The question is which of 9 films with (110) faces has an ionisation energy of 4.478 eV, to within 0.100 eV. Candidates are calculated one after the other with TPSS in VASP. The crystal structures were relaxed beforehand with PBE.

The band gap of every candidate is known from earlier calculations. The following table collects these values.

```json
[
  {"candidate": "ZnO(110)", "crystal structure": "zinc blende", "film": "9.8 Å", "band gap (eV)": 1.2},
  {"candidate": "GaSb(110)", "crystal structure": "zinc blende", "film": "17.6 Å", "band gap (eV)": 0.4},
  {"candidate": "SnO2(110)", "crystal structure": "–", "film": "7 Å, Sn at the surface", "band gap (eV)": 1.7},
  {"candidate": "SiO2(110)", "crystal structure": "C222_1", "film": "13.2 Å", "band gap (eV)": 1.8},
  {"candidate": "Hf2Sn3O10(110)", "crystal structure": "–", "film": "7 Å, Hf at the surface", "band gap (eV)": 1.9},
  {"candidate": "Li2BrCl(110)", "crystal structure": "P4/mmm", "film": "21.4 Å", "band gap (eV)": 5.6},
  {"candidate": "Li3Sb(110)", "crystal structure": "Fm-3m", "film": "18.5 Å", "band gap (eV)": 1.0},
  {"candidate": "Cs2PtBr6(110)", "crystal structure": "–", "film": "8 Å, Br at the surface", "band gap (eV)": 1.8},
  {"candidate": "NbN(110)", "crystal structure": "I4_1md", "film": "7.2 Å", "band gap (eV)": 0.2}
]
```

Earlier results for films with (110) faces show that a larger band gap mostly goes with a higher ionisation energy. This trend guides the choice of candidates.

1. The calculation begins with SiO2(110) and yields 6.543 eV.
2. The value exceeds the target, so the search moves to a smaller band gap. The next candidate, GaSb(110), has 0.4 eV. It yields 4.463 eV.

This is the crystal that was looked for. No further candidate needs to be examined.